The task: find the strain along [001] under uniaxial stress at which the mean nearest-neighbour distance of Sc4AlInN6 (C2/m) comes to 2.1864 Å, within 0.0010 Å. The runs use PBE in VASP 6.6.1. Each run must use one of the listed settings. These are -2, -1, 0, +1 and +2 %.

First try: 0 %. This gives 2.1963 Å. We know that stretching a crystal usually moves its atoms apart. The current value is too high. This points to −2 % as the next setting. The result is 2.1732 Å. By a straight line through the last two points, the target lies at about −0.9 %. The run at −1 %, the nearest setting, gives 2.1870 Å. The result matches 2.1864 Å within the tolerance. We stop here.